We ask what biaxial strain in the (0001) plane brings the band gap of Y2Ni2SiTe (R3m) to 0.358 eV, allowing a deviation of 0.007 eV. The answer is sought through calculations with LDA in VASP. The search is confined to the settings -3, -2, -1 and 0 %, since these are the only ones at which a run can be made.

At −2 %, the starting point, the result is 0.277 eV. The value so far lies below the target, but one run alone does not reveal the direction in which to move, so a second is made at −3 %, giving 0.221 eV. Taking the last two results as lying on a straight line gives an estimate of about −0.6 % for the target. The closest setting available is −1 %, where the calculation gives 0.321 eV. A straight line through the last two runs reaches the target at about −0.3 %. The nearest available setting is 0 %, which gives 0.356 eV. The value is within the tolerance, so the search stops at this point.

A complete record of the runs, listed in the order of their execution, is given in the table below.

| strain (%) | band gap (eV) |
|---|---|
| −2 | 0.277 |
| −3 | 0.221 |
| −1 | 0.321 |
| 0 | 0.356 |